### Matching a wanted density within crystals of space group R-3

Among 11 crystals of space group R-3, we seek one whose density equals 7.33 g/cm³ within 0.20 g/cm³, evaluating the candidates one after another with PBE in VASP. Each candidate's mean atomic mass, already known, appears in the table below.

| candidate | mean atomic mass (u) |
|---|---|
| Li2FeOsN6 | 34 |
| La3AlO6 | 54 |
| Li16Sb2N8O | 18 |
| Li2IrReO6 | 49 |
| Li6WO6 | 25 |
| Li2NbSbO6 | 32 |
| Ba2ZnB6O12 | 28 |
| LiIrF6 | 39 |
| Li8ZrO6 | 16 |
| La2CrFeO6 | 48 |
| La2CoNiTe6 | 116 |

Since earlier results for crystals of space group R-3 show a higher mean atomic mass mostly accompanying a higher density, the search among them relied on this tendency.

Starting with Ba2ZnB6O12, the calculated density is 3.92 g/cm³.

With the result too low, the search moves to La3AlO6, whose mean atomic mass of 54 u is higher, and obtains 5.76 g/cm³.

The value falls short of the target, so the next candidate has a higher mean atomic mass. This is La2CoNiTe6, with 116 u, and it gives 7.31 g/cm³.

That places it within the tolerance, and the search concludes after three runs.